### Selecting among crystals of space group C2 by effective electron mass

Target: an effective electron mass of 1.799 mₑ, within 0.030 mₑ. Candidates: 12 crystals of space group C2. Method: r2SCAN in VASP, one crystal per run.

From earlier calculations, the band gap of each candidate is already known:

| candidate | band gap (eV) |
|---|---|
| In2Cu2TeS3 | 0.36 |
| Si2GeCO8 | 5.45 |
| Si2GeO6 | 5.43 |
| Zn2Cd3Sn3O8 | 0.96 |
| ScAl2In3N6 | 2.17 |
| Zn4Si3SnP8 | 1.57 |
| Si8Ge3Sn | 0.63 |
| Sc6TaNbO14 | 3.53 |
| MgCu2GeSe2S2 | 0.80 |
| Mg2ZnCd2HgTe6 | 1.36 |
| Sc2In2As3F3 | 0.52 |
| Al4GaSb2AsP2 | 1.12 |

We rely on a trend seen earlier for crystals of space group C2: where the band gap is larger, the effective electron mass is mostly larger as well. This helps decide which candidate comes next.

1. Starting with Zn2Cd3Sn3O8, we obtain 0.908 mₑ.
2. To bring the value up toward the target, we try a larger band gap. Sc6TaNbO14, at 3.53 eV, gives 1.795 mₑ.

This crystal falls within the tolerance of the target, so the search ends with it.